For WMoTe2S2 (P3m1), the density depends on the biaxial strain in the (0001) plane. Runs with PET-OMat-S+D3(BJ) in UPET find the biaxial strain in the (0001) plane that gives 7.72 g/cm³, within 0.03 g/cm³. Runs are possible only at 0, +1.5, +3 and +4.5 %.

Run 1 is at 0 %. It gives 8.12 g/cm³.

The value so far is too high. Since stretching a crystal usually lowers its density, the next setting is +3 %. It gives 7.74 g/cm³. This lies within the tolerance. The search is complete after two runs.